### Target band gap of AlBPN (R3m): scan over shear strain between [1-100] and [0001]

Calculations with r2SCAN+D3(BJ) in VASP 6.6.1 were used to find the shear strain between [1-100] and [0001] giving AlBPN (R3m) a band gap of 0.986 eV, within 0.010 eV. No runs were possible between or beyond the listed settings, which were 0, +1.5, +3 and +4.5 %.

A first run at 0 % gave 1.062 eV. After the first run at an extreme setting gave a value that was too high, the search was limited to settings on one side. The result for +3 % was 0.901 eV.

From the last two runs, a linear estimate pointed to about +1.4 %. At +1.5 %, the nearest setting available, the result was 0.984 eV. The value lay within the tolerance, which ended the search.